This page records a search for the biaxial strain in the (0001) plane that brings the mean nearest-neighbour distance of Ga3SbAsP (P3m1) to 2.4285 Å (tolerance 0.0010 Å), using PBEsol as implemented in VASP 6.6.1. Calculations are available only at -1.5, -0.75, 0, +0.75 and +1.5 %.

Starting at 0 %, the calculation returns 2.4338 Å. The result up to this point is too high. Given that stretching a crystal usually moves its atoms apart, the setting -1.5 % is taken next, and it gives 2.4241 Å.

According to a straight line through the last two values, the target should be met at roughly -0.82 %. The run at -0.75 %, the nearest setting available, gives 2.4290 Å. The tolerance is satisfied with this run, which concludes the search after three runs.

For reference, the runs are summarised below in the order of their execution.

<table>
<tr><th>strain (%)</th><th>mean nearest-neighbour distance (Å)</th></tr>
<tr><td>0</td><td>2.4338</td></tr>
<tr><td>-1.5</td><td>2.4241</td></tr>
<tr><td>-0.75</td><td>2.4290</td></tr>
</table>